This search covers 12 crystals of space group C222. The aim is an electronic permittivity of 4.63, within 0.10, calculated with PBEsol in VASP 6.6.1, one crystal after another. The band gaps of the candidates come from earlier calculations and are listed below.

| candidate | band gap (eV) |
|---|---|
| La4Te2SO3 | 1.854 |
| TiGe2O6 | 4.097 |
| HfTi3O8 | 2.265 |
| Hf3TiO8 | 3.046 |
| ZrTiGe2O8 | 2.849 |
| Ti2GeO6 | 3.748 |
| Hf2CO6 | 4.386 |
| Ge3SnO8 | 1.726 |
| HfSi2GeO8 | 3.523 |
| GeSn3O8 | 1.332 |
| HfSn3O8 | 2.432 |
| TiSi2O6 | 4.205 |

For crystals of space group C222, earlier results link a larger band gap to a lower electronic permittivity in most cases. That guides which candidate comes next. Hf2CO6 goes first, with an electronic permittivity of 2.91. Below target, so a smaller band gap is next: Hf3TiO8 (3.046 eV) gives 4.69. The result meets the target of 4.63, so this crystal is the answer.